**Locating a target formation energy among crystals of four elements**

The task is to pick, from 10 crystals of four elements, a crystal with a formation energy of -1.60 eV/atom within 0.06 eV/atom. We calculate the formation energy with AM05 in Quantum ESPRESSO, one candidate at a time.

The table below lists the volume per atom of each candidate, taken from earlier calculations.

```
candidate  structure  volume per atom (Å³)
MgHgTeSe         R3m                  30.9
ZrHfCN        P4/mmm                  12.0
TiInFeCo       F-43m                  13.2
HgPbSeS       P4/mmm                  24.5
TiWSi2Ge2       F222                  14.3
AlGaInSb3       P3m1                  30.9
Na2TaNbO6     P4/mmm                  12.4
Zr2HfCN2        P3m1                  12.0
In4SbAsP2      P-42m                  28.5
ZnHgTeSe         R3m                  28.7
```

Earlier results help here. Among crystals of four elements, those whose volume per atom is larger mostly have a formation energy that is higher, and this guides the choice.

The first candidate is TiInFeCo, and its formation energy comes out as -0.20 eV/atom. Being above the target, this points to a smaller volume per atom, so we try Zr2HfCN2 at 12.0 Å³. It yields -1.58 eV/atom. This is the crystal we wanted, and the search ended after two runs.